For Lu2YScO6 (R3), we look for the biaxial strain in the (11-20) plane at which the volume per atom equals 14.152 Å³ within a tolerance of 0.020 Å³. The answer is found by running r2SCAN calculations in VASP at several settings. Because runs are possible only at -1, -0.5, 0, +0.5 and +1 %, any setting outside this list lies beyond what the data set can address.

The first run, at 0 %, gives 14.262 Å³. The value so far was too high, and since stretching a crystal usually gives it more volume, the search moved to -1 %, which gave 14.066 Å³. From a straight line through the previous two points, the target should lie at about -0.56 %. The run at -0.5 %, the closest setting available, returns 14.164 Å³. With this the search was complete, since the result is within the tolerance.